Which of 14 crystals that contain aluminium has a density of 6.978 g/cm³, within 0.300 g/cm³? Candidates are calculated one at a time with EAM in LAMMPS. The following table gives the mean atomic mass of every candidate, known in advance.

| candidate | mean atomic mass (u) |
|---|---|
| Al4Ni (I4/m) | 33.32 |
| Al2Cu3Ag (P3m1) | 58.75 |
| TiAl3 (Pmm2) | 32.20 |
| AlAg3 (Cu3Au type) | 87.65 |
| AlNiCuAu (F-43m) | 86.55 |
| MgAl (R-3m) | 25.64 |
| AlCu2Pt (R3m) | 87.29 |
| ZrAlFe4 (Pmma) | 56.93 |
| Al4Ni (C2/m) | 33.32 |
| Al4Ag (I4/mmm) | 43.16 |
| AlCo4Ni2Pt (R-3m) | 71.90 |
| Al4CoNi3 (R-3m) | 42.87 |
| MgAl (Fd-3m) | 25.64 |
| MgAl (P2/m) | 25.64 |

For crystals that contain aluminium, the density is mostly higher where the mean atomic mass is higher, according to earlier results. The next candidate is chosen on this basis. Run 1: Al4Ni (I4/m), giving 3.893 g/cm³. To raise the result, ZrAlFe4 is tried, with a higher mean atomic mass of 56.93 u. It gives 6.927 g/cm³. ZrAlFe4 meets the target with 6.927 g/cm³.